This section searches for the pressure that gives BaCaCu2O4 (Amm2) a volume per atom of 13.901 Å³, within 0.050 Å³, using WC in SIESTA. The available settings are 0, 2, 4 and 8 GPa. Calculations at any other setting cannot be requested.

At 2 GPa, the first calculation gives 14.145 Å³. The current value is too high. Since pressure lowers the volume per atom, the next setting has to lie on the side that corrects this, which is 4 GPa. It gives 13.874 Å³. The result is within the tolerance, which ends the search.